Matching a set volume per atom within a group of crystals that contain titanium

The task is to find a crystal among 13 crystals that contain titanium whose volume per atom is 10.28 Å³. A deviation of 0.30 Å³ is allowed. We calculate one candidate after another with HSEsol+SOC in the unnamed plane-wave code. The mean atomic mass is already known for each candidate. The table lists it.

<table>
<tr><th>candidate</th><th>mean atomic mass (u)</th></tr>
<tr><td>HfTiCN (P4mm)</td><td>63</td></tr>
<tr><td>Ti2W (Cmcm)</td><td>93</td></tr>
<tr><td>Ti2Ta (Cmcm)</td><td>92</td></tr>
<tr><td>TiNb2GeC4 (P3m1)</td><td>44</td></tr>
<tr><td>TiNb2WC4 (P3m1)</td><td>58</td></tr>
<tr><td>Ti2V (Cmcm)</td><td>49</td></tr>
<tr><td>TiNb2SiC4 (P3m1)</td><td>39</td></tr>
<tr><td>TiB (Cmcm)</td><td>29</td></tr>
<tr><td>TiPtSiGe (Pmn2_1)</td><td>86</td></tr>
<tr><td>TiVCN (P4mm)</td><td>31</td></tr>
<tr><td>TiNbCN (P4mm)</td><td>42</td></tr>
<tr><td>Ti2Nb (Cmcm)</td><td>63</td></tr>
<tr><td>TiTaNb2C4 (P3m1)</td><td>58</td></tr>
</table>

Earlier results for crystals that contain titanium show a trend. Those with a higher mean atomic mass mostly have a larger volume per atom. We use this to choose the next candidate. We begin with TiTaNb2C4, which gives 12.30 Å³. This is too high. So we pick a crystal with a lower mean atomic mass: TiNbCN, with 42 u. It gives 10.09 Å³. The value agrees with 10.28 Å³ within the tolerance. So this crystal is the one we wanted.